Using PBEsol in the unnamed plane-wave code, we searched for the biaxial strain in the (0001) plane at which the volume per atom of Ta5V2SiC6 (R3m) equalled 11.49 Å³ within 0.02 Å³. Only 0, +1, +2 and +3 % were open to calculation, so the answer had to be chosen from among these values.

The first run, at 0 %, gave 11.21 Å³.

Given a value that was too low, and given that stretching a crystal usually gives it more volume, the search moved to +1 %. The calculation returned 11.35 Å³.

From the last two runs, a linear estimate put the target at about +2.0 %. The nearest setting we could use was +2 %. It gave 11.48 Å³.

The value was within the tolerance of the target, which ended the search.

All runs from this exercise are collected in the following table in the order in which they were made.

```
strain (%)  volume per atom (Å³)
0                          11.21
1                          11.35
2                          11.48
```